The target is a substitution energy of 0.7 eV, within 0.1 eV. There are 10 calcium-doped crystals to choose from. Each is calculated in turn with PBE in the unnamed code.

Earlier calculations give the distance to the site's neighbours of each candidate. The table lists these values.

| candidate | crystal structure | defect | mean distance to neighbours (Å) |
|---|---|---|---|
| Sr4Sn2BiSbP4 | I4mm | Ca-doped, cell of 24 atoms | 3.106 |
| LuScSi2O7 | C2 | Ca-doped, cell of 44 atoms | 2.357 |
| LaHg2 | P6/mmm | Ca-doped, −3% biaxial strain in the (0001) plane, cell of 36 atoms | 3.484 |
| EuY2Se4 | I-42d | Ca-doped, cell of 28 atoms | 3.101 |
| LiC | Immm | Ca-doped, −1% biaxial strain in the (001) plane, cell of 64 atoms | 2.532 |
| KBa2AsBr2 | P-6m2 | Ca-doped, cell of 24 atoms | 3.352 |
| YNi5 | P6/mmm | Ca-doped, cell of 36 atoms | 3.051 |
| BaSb2O6 | P-31m | Ca-doped, cell of 54 atoms | 2.603 |
| SrZrAg2Te4 | Cmm2 | Ca-doped, cell of 32 atoms | 3.145 |
| MgMnTe2 | P-4m2 | Ca-doped, cell of 32 atoms | 3.029 |

Earlier results for calcium-doped crystals show a trend. Those with a larger distance to the site's neighbours mostly have a lower substitution energy. We use this to guide the choice.

The first candidate is Ca-doped EuY2Se4. Its substitution energy comes out at 0.1 eV.

Too low. A crystal with a smaller distance to the site's neighbours is next. Ca-doped MgMnTe2 has 3.029 Å and gives -0.9 eV.

The result for Ca-doped MgMnTe2 moved away from the target, against the rule of thumb. So the distance to the site's neighbours is not all that counts. The search goes on. Since the value is too low, we move to a smaller distance to the site's neighbours. The candidate is Ca-doped LiC (2.532 Å), which gives 1.0 eV.

Joining the last two results by a straight line points to a distance to the site's neighbours near 2.610 Å. Ca-doped BaSb2O6 is nearest among those left, with 2.603 Å, and gives 0.7 eV.

This crystal is the one we looked for. The search ends here.